### A step-by-step search among crystals of space group P4/nmm for a target band gap

The target is a band gap of 1.1 eV, with a tolerance of 0.2 eV. There are 10 crystals of space group P4/nmm to choose from. We calculate them one at a time, with SCAN in VASP. We already know the mean atomic mass of each candidate. They are shown in the table below.

```
candidate  mean atomic mass (u)
KMnSb                     71.93
LaTeCl                   100.65
GaAu                     133.35
TiMo2N                    63.44
SrClF                     47.36
KLiSe                     41.67
TiTaSi                    85.63
PbClF                     87.22
RuW                      142.45
HfTaSi                   129.17
```

The mean atomic mass is a good guide here. For crystals of space group P4/nmm, earlier results show that a higher mean atomic mass mostly means a smaller band gap. We choose candidates with this in mind. First we calculate SrClF. The result is 6.5 eV. The value lies above the target. The next candidate should have a higher mean atomic mass. GaAu has 133.35 u, and it gives 0.0 eV. A linear estimate from the last two results places the target near a mean atomic mass of 118.80 u. The closest remaining candidate is HfTaSi, at 129.17 u, giving 0.0 eV. The target is higher than this. We move to a crystal with a lower mean atomic mass. That is LaTeCl, at 100.65 u. The result is 1.0 eV. So this crystal matches the target of 1.1 eV. We can stop the search now.